For 16 crystals that contain zirconium, a maximum zone-centre phonon frequency without LO shift of 139 cm⁻¹ is sought, within 30 cm⁻¹. One candidate at a time is calculated, using PBEsol in VASP 6.6.1. Earlier calculations give the following values of bulk modulus for the candidates.

```
candidate,structure,bulk modulus (GPa)
ZrRh,CsCl type,182.0
ZrHfGe2O8,P-4m2,184.0
ZrHfTeO3,Pmm2,40.4
ZrHg3,Cu3Au type,102.5
ZrRu2Si2,I4/mmm,203.9
ZrNbO4,P-4m2,204.2
Zr2CO,R-3m,216.5
Rb2ZrCl6,Fm-3m,12.9
PbZrO3,cubic perovskite,169.9
ZrTiCo2Bi2,P-4m2,135.1
Sr3ZrTi2O9,P-3m1,175.4
ZrHfCN,P3m1,252.2
ZrAl,P4/mmm,110.7
Zr3Al3NiCu2,P-62m,136.6
ZrSiO4,I4_1/amd,220.9
ZrAl2,P6/mmm,113.3
```

Earlier results for crystals that contain zirconium show that those with a higher bulk modulus mostly have a higher maximum zone-centre phonon frequency without LO shift. This is used to guide the choice.

For ZrHfCN, taken first, a maximum zone-centre phonon frequency without LO shift of 701 cm⁻¹ is found. This is too high. So a crystal with a lower bulk modulus is taken next: ZrHg3, with 102.5 GPa. It gives 136 cm⁻¹. This crystal is accordingly the one looked for, and no further crystals are examined.